**Lattice parameter c of ZnSb (Pbca) as a function of pressure: locating a target value**

The question addressed here is which pressure gives ZnSb (Pbca) a lattice parameter c of 7.9910 Å, to within 0.0200 Å. Runs are carried out with PET-OMat-S in UPET. Only the settings 0, 2, 4, 6 and 8 GPa are available for these runs.

Starting at 8 GPa yields 7.8337 Å. It is known that pressure usually shortens the lattice parameters. With the present value too low, the search therefore moves to 6 GPa, which returns 7.9100 Å. Fitting a straight line to the last two results puts the target at roughly 3.9 GPa. The closest setting that can be used is 4 GPa, and it gives 7.9949 Å. With this the target of 7.9910 Å is met to within tolerance, and no further runs are needed.

The runs described above are listed in the table below in the order in which they were carried out.

```
pressure (GPa),c (Å)
8,7.8337
6,7.9100
4,7.9949
```